**Uniaxial stress of Hf2TiNbO8 (Cm) as a function of strain along [001] under uniaxial stress**

We asked at which strain along [001] under uniaxial stress the uniaxial stress of Hf2TiNbO8 (Cm) reaches 3.1 GPa, to within 0.6 GPa, and answered this with r2SCAN calculations in VASP 6.6.1. Runs could be performed only at -2.4, -1.2, +1.2 and +2.4 %.

We started at −2.4 %, which gives −5.9 GPa. At this point the value is too low. It is known that more stretching needs more tensile stress. Following this, we chose −1.2 %, which gives −2.9 GPa. The linear estimate based on the last two runs is about +1.2 %. At +1.2 %, the nearest setting available, the result is 3.0 GPa. This is within the tolerance of the target, and the search ends here.